Screening crystals that contain germanium for a given density of states near the Fermi level

Using LDA in VASP, we calculate the density of states near the Fermi level of 8 crystals that contain germanium one by one until a value of 0.164 states/eV per atom, within 0.020 states/eV per atom, is found. Structural relaxation had been carried out with rVV10 before the present calculations.

The candidates and their known mean atomic mass are as follows.

\begin{tabular}{lr}
\hline
candidate & mean atomic mass (u) \\
\hline
Al2Ge2Se5 (P-3m1) & 66.01 \\
Al2Ge2S5 (P-3m1) & 39.95 \\
Ga2Ge2Te5 (P-3m1) & 102.52 \\
GeSb2Se4 (R-3m) & 90.29 \\
Ge2C3 (R-3m) & 36.26 \\
V2Ge2Te5 (P-3m1) & 98.35 \\
Sc2GeTe2Se2 (R3m) & 82.24 \\
CuGeO2 (P4/nmm) & 42.04 \\
\hline
\end{tabular}

Among crystals that contain germanium, a higher mean atomic mass mostly goes with a higher density of states near the Fermi level, according to earlier results. The search uses this trend.

CuGeO2 is calculated first and gives a density of states near the Fermi level of 0.287 states/eV per atom. Being above the target, the result calls for a lower mean atomic mass. The next candidate, Ge2C3 at 36.26 u, gives 0.165 states/eV per atom. This crystal is therefore the one sought, found after two runs.